A search among crystals of space group I-4m2 for a crystal with a given mean nearest-neighbour distance

The task is to find, among 11 crystals of space group I-4m2, a crystal with a mean nearest-neighbour distance of 1.7259 Å to within 0.0100 Å. Each candidate is calculated in turn with MACE-MPA-0+D3(BJ) in MACE. The table below gives the known mean atomic mass of each candidate.

```
candidate,mean atomic mass (u)
ZrHfSiGeO8,42
Al2In3N5,47
LaNbSi2O8,35
HfGeSn2O8,51
YNbSi2O8,30
Hf2SiPbO8,60
Hf2SiGeO8,49
Sn2CO2,56
LaTaGe2O8,49
Hf2SiSnO8,53
ScNbGe2O8,34
```

The choice of candidates was guided by earlier results for crystals of space group I-4m2, in which a higher mean atomic mass mostly came with a larger mean nearest-neighbour distance. For the first candidate, ScNbGe2O8, the calculation gives 1.8132 Å. The value exceeds the target, so the next candidate has a lower mean atomic mass. This is YNbSi2O8, with 30 u, and it gives 1.7312 Å. Since this result lies within the tolerance, the crystal is the one sought, and no further candidates were needed.